We look for the biaxial strain in the (0001) plane at which B2PN (R3m) has a mean nearest-neighbour distance of 1.7047 Å, within 0.0009 Å, and run SevenNet-0 calculations in SevenNet 0.13.0 to find it. We can run the calculations only at 0, +1, +2 and +3 %.

Starting at 0 %, we obtain 1.6866 Å. With the value too low, we turn to +1 %, because stretching a crystal usually moves its atoms apart. This run gives 1.6927 Å. The linear estimate from the last two runs points to about +3.0 %, so we run the nearest setting, +3 %, and get 1.7045 Å. That is close enough to the target of 1.7047 Å, and the search ends.